Crystals of space group I4/mcm: selection by band gap

Sought: a crystal, out of 11 crystals of space group I4/mcm, whose band gap is within 0.04 eV of 0.84 eV. Method: r2SCAN. Program: GPAW 26.7.0. One candidate per run.

Earlier calculations give the following values of the volume per atom for the candidates.

| candidate | volume per atom (Å³) |
|---|---|
| MgPbS2 | 21.90 |
| AlGaSe2 | 23.65 |
| Zr2Ni | 18.27 |
| Ti5SiB2 | 13.38 |
| InTlTe2 | 33.79 |
| InAgI2 | 33.89 |
| InSe | 28.06 |
| LiInTe2 | 29.91 |
| Mo2B | 12.15 |
| HgPbS2 | 23.08 |
| InTlS2 | 25.95 |

The selection uses a trend seen in earlier results for crystals of space group I4/mcm: a larger volume per atom mostly comes with a larger band gap.

Starting with AlGaSe2 gives 0.32 eV. The result is too low. InTlTe2, with a larger volume per atom of 33.79 Å³, follows and gives 0.87 eV. This is within the tolerance of the target, so this crystal is the one sought.